Density of NaLiNb2O6 (R3) as a function of share of Nb replaced by Ta

The target is a density of 5.99 g/cm³ for NaLiNb2O6 (R3), with a tolerance of 0.10 g/cm³. The setting varied is share of Nb replaced by Ta, and each point is calculated with r2SCAN+D3(BJ) in the unnamed code. No settings other than 0, 25, 50, 75 and 100 % can be run.

At 75 %, the first calculation yields 6.59 g/cm³.

The value is above the target. To see the direction of change, the next run is at 25 %, which gives 5.26 g/cm³.

A straight line through the last two runs reaches the target at about 52 %. The nearest available setting is 50 %, which gives 5.92 g/cm³.

The tolerance is met, and the search concludes.

The table gives every run in the order of execution.

| share replaced (%) | density (g/cm³) |
|---|---|
| 75 | 6.59 |
| 25 | 5.26 |
| 50 | 5.92 |